### Biaxial strain in its plane required for a given band gap of WSe2 (single layer)

For WSe2 (single layer), the biaxial strain in its plane is sought at which the band gap equals 2.02 eV within 0.03 eV. All runs use GFN1-xTB in tblite. The data cover the settings 0, +1, +2 and +4 % and no others.

Starting at +2 % yields 1.75 eV. Too low, and with only one point the trend is unknown. A run at +4 % gives 1.39 eV. Since the result moved the wrong way, +1 %, on the opposite side, is tried next and gives 1.89 eV. The last two runs, joined by a straight line, point to roughly +0.2 %. 0 % is the closest setting available and yields 2.04 eV. The search is complete after four runs, since the result lies within the tolerance.